### Biaxial strain in its plane required for a given mean nearest-neighbour distance of InSiTe3 (single layer)

Problem: find the biaxial strain in its plane at which the mean nearest-neighbour distance of InSiTe3 (single layer) reaches 2.559 Å within 0.002 Å. The mean nearest-neighbour distance is calculated with LDA in GPAW. Only the settings -3, -1.5, 0, +1.5 and +3 % can be computed.

The search begins at +3 %, where the value obtained is 2.569 Å.

The current result is too high, and stretching a crystal usually moves its atoms apart. The search therefore moves to 0 %. Result: 2.547 Å.

From the last two runs a linear estimate gives about +1.6 %, so the next run is at +1.5 %, the nearest setting to it. It returns 2.558 Å.

The result lies within the tolerance, so the search ends here.

The runs are summarized in the following table, in chronological order.

| strain (%) | mean nearest-neighbour distance (Å) |
|---|---|
| 3 | 2.569 |
| 0 | 2.547 |
| 1.5 | 2.558 |